In this exercise, the bulk modulus of 14 crystals that contain carbon is calculated one candidate at a time, using PET-OMAD-S in UPET, until one comes within 7.0 GPa of 127.7 GPa.

Earlier calculations have already provided the formation energy for all the candidates, which are listed here.

\begin{tabular}{lrr}
\hline
candidate & structure & formation energy (eV/atom) \\
\hline
TaW2CN2 & P-6m2 & -0.68 \\
VGaC2 & Cm & 0.41 \\
Ta3Al2Si2C3 & R3m & -0.35 \\
WSiC2 & P6\_3mc & 0.29 \\
MgPbC2N4 & C2/m & -0.27 \\
TiNbCN & I-4m2 & -1.23 \\
ZrTi2C3 & Immm & -0.86 \\
Mo2SiC & P-6m2 & -0.24 \\
TiNb3C4 & Pm-3m & -0.73 \\
Si5Sn2C & Cmm2 & 0.31 \\
Ta2WSi3C6 & P3m1 & 0.12 \\
Si5Ge2SnC4 & P3m1 & 0.28 \\
Mo3P2C & R32 & -0.41 \\
TiTaC2 & P4/mmm & -0.89 \\
\hline
\end{tabular}

Previous work on crystals that contain carbon shows that a higher formation energy mostly comes with a lower bulk modulus, which gives us a sensible order in which to try the candidates.

The search begins with Mo2SiC, for which the result is 254.3 GPa. This is too high, so the next candidate should have a higher formation energy: Si5Sn2C, with 0.31 eV/atom. It gives 87.3 GPa. A straight line through the last two results puts the target at a formation energy of about 0.18 eV/atom. Of the remaining candidates, Ta2WSi3C6 comes nearest (0.12 eV/atom), and it gives 213.6 GPa. The last two results, joined by a straight line, point to a formation energy near 0.25 eV/atom. We therefore try Si5Ge2SnC4 (0.28 eV/atom), the nearest remaining candidate, and obtain 129.5 GPa. This is the crystal we were looking for, so the search stops here.